### Finding the biaxial strain in the (10-10) plane that gives Rh2O3 (R-3c) a chosen density

For Rh2O3 (R-3c), we look for the biaxial strain in the (10-10) plane that gives a density of 7.930 g/cm³, to within 0.010 g/cm³. Each run is a MACE-MPA-0+D3(BJ) calculation in MACE. The choice is restricted to -1.5, -0.75, 0, +0.75 and +1.5 %, since these are the only settings at which a run can be made.

Our first calculation is made at 0 %. It gives 7.847 g/cm³.

So far the value is too low. Physics gives a clear hint here: stretching a crystal usually lowers its density. Following that hint, we move to -0.75 % and obtain 7.905 g/cm³.

The result has moved towards the target without reaching it, so we go further, to -1.5 %, and find 7.962 g/cm³.

Between -1.5 % and -0.75 % the result passes 7.930 g/cm³, but there is no setting in between to try, and neither end lies close enough. We report -0.75 % as the closest, with 7.905 g/cm³. A linear estimate places the target near -1.08 %.